Using r2SCAN+D3(BJ) in VASP 6.6.1, we go through 12 crystals that contain hydrogen one at a time, looking for a minimum direct gap of 1.269 eV within 0.100 eV. The table lists the formation energy of each candidate, as known from earlier calculations.

```
candidate       structure  formation energy (eV/atom)
TeH5C9ClO             P-1                     -0.0960
H3C4S              P2_1/c                      0.0069
H2C7S6                P-1                      0.2231
H8SeC9             P2_1/c                     -0.0454
H2C9S2I2N2            P-1                      0.1152
PdH12C12N2Cl4         P-1                     -0.2433
Cs2CaH2Cl2         P4/mmm                     -1.4977
H2Se6C7               P-1                      0.4536
H2C9S2Br2N2           P-1                      0.0666
ScHO2            P6_3/mmc                     -2.8109
TeH3C4             P2_1/c                      0.1764
H8C16O3        P2_12_12_1                     -0.1032
```

Earlier results give a guide for crystals that contain hydrogen: when the formation energy is higher, the minimum direct gap is mostly smaller.

1. Our first calculation, for H8C16O3, gives 3.100 eV.
2. Above the target, so we choose H2C7S6, whose formation energy of 0.2231 eV/atom is higher, and obtain 1.223 eV.

So this is the crystal we wanted, and the search ends here.